A crystal with a set band gap, sought among crystals of three elements

Which of 12 crystals of three elements has a band gap of 3.509 eV, to within 0.100 eV? To answer this, the band gap is calculated for one candidate at a time, with PBEsol in Quantum ESPRESSO 7.5. The geometries were not relaxed with the method used here but beforehand with PBE. The table below gives the mean atomic mass of each candidate, which is known in advance.

```
candidate  structure  mean atomic mass (u)
Al2InN3           Cm                    35
AlGaF6           R-3                    26
NiCu2Pt         Pmm2                    95
Ba2GeO4       I4/mmm                    59
YAlO3       P6_3/mmc                    33
Al2SbP            Cm                    52
Ta2NbN3        P-62m                    83
LiVO2       I4_1/amd                    22
Al2Ga3Sb5      I-4m2                    87
Ni6SiGe       P4/mmm                    57
TaNbO5          I4mm                    51
Mn2ZnTe4      spinel                    98
```

The choice is guided by earlier results for crystals of three elements, in which those with a higher mean atomic mass mostly have a smaller band gap. Starting with Ta2NbN3, we obtain a band gap of 0.000 eV. As the result lies below the target, the next choice is YAlO3, with a lower mean atomic mass of 33 u. It gives 3.465 eV. That matches the target, 3.509 eV, and the search ends here.